# GdN (rock salt): adjusting the biaxial strain in the (001) plane to match a given volume per atom

In this exercise we ask at which biaxial strain in the (001) plane the volume per atom of GdN (rock salt) reaches 14.3 Å³, within 0.1 Å³. We answer it with PBEsol calculations in VASP. For this exercise, a calculation can be done at -4.5, -3, -1.5 and 0 %, but not in between or beyond these values.

We start at 0 %. The result is 14.9 Å³. The value so far is too high. Since stretching a crystal usually gives it more volume, the next setting should be -1.5 %. It gives 14.6 Å³.

A linear estimate from the last two runs puts the target at roughly -3.0 %. The nearest setting we can use is -3 %, which gives 14.3 Å³. This meets the target of 14.3 Å³ within the tolerance, which took three runs in all.